## Locating the pressure at which ScSb (rock salt) reaches a target maximum zone-centre phonon frequency without LO shift

This section determines the pressure that gives ScSb (rock salt) a maximum zone-centre phonon frequency without LO shift of 229.9 cm⁻¹, within 1.0 cm⁻¹, from PBEsol calculations in VASP. The available settings are limited to 0, 1.5, 3 and 4.5 GPa.

At 0 GPa, the first calculation yields 221.1 cm⁻¹. The result at the extreme setting lies below the target, which leaves settings on a single side. Of these, 3 GPa is the next to run, and it returns 237.5 cm⁻¹. A straight line through the last two runs reaches the target at about 1.6 GPa. The nearest available setting is 1.5 GPa, which gives 229.6 cm⁻¹. The search therefore ends after three runs, since the result falls within the tolerance.